Among 13 crystals that contain cobalt, a crystal with a mean nearest-neighbour distance of 2.330 Å within 0.020 Å is sought. The mean nearest-neighbour distance is obtained for one candidate after another from optB88-vdW calculations in VASP 6.6.1. The mean atomic mass of each candidate is already known and is listed below.

| candidate | mean atomic mass (u) |
|---|---|
| CoCu2Pt (R3m) | 95 |
| LaCo2B2 (I4/mmm) | 56 |
| Co2NiSi6 (P-3m1) | 38 |
| CoNiPt2 (Pmmm) | 127 |
| CoNiO3 (R-3) | 33 |
| FeCo4Ni (P3m1) | 58 |
| AlGaCo2 (Heusler) | 54 |
| MnFeCoSn (F-43m) | 72 |
| FeCoSi4 (R-3m) | 38 |
| CoSn (P6/mmm) | 89 |
| TaCo6W (P-6m2) | 90 |
| Al2CoNi (Heusler) | 43 |
| TaCo2Rh (P4/mmm) | 100 |

For crystals that contain cobalt, earlier results indicate that the mean nearest-neighbour distance is mostly larger where the mean atomic mass is higher. This trend is used to select the next candidate.

1. The first candidate is FeCo4Ni, whose mean nearest-neighbour distance comes out as 2.460 Å.
2. With the result too high, a candidate with a lower mean atomic mass is selected, namely Co2NiSi6 at 38 u. It yields 2.311 Å.

This is the crystal in question, and no further candidates are examined.